## Pt2SnSe4S2 (single layer): setting the mean nearest-neighbour distance by share of Se replaced by Te

This section looks for the share of Se replaced by Te that brings the mean nearest-neighbour distance of Pt2SnSe4S2 (single layer) to 2.49 Å within 0.01 Å. Each run is a PBEsol calculation in Quantum ESPRESSO. The available settings are 0, 25, 50, 75 and 100 %. Nothing in between can be computed.

Our starting point is 25 %, with a result of 2.47 Å. We are below the target and do not yet know which way to go, so we also run at 0 %. That gives 2.45 Å. A linear estimate from the last two runs points to about 50 %. We take 50 %, the closest available setting, and get 2.50 Å. This value is close enough to the target, and we stop after three runs.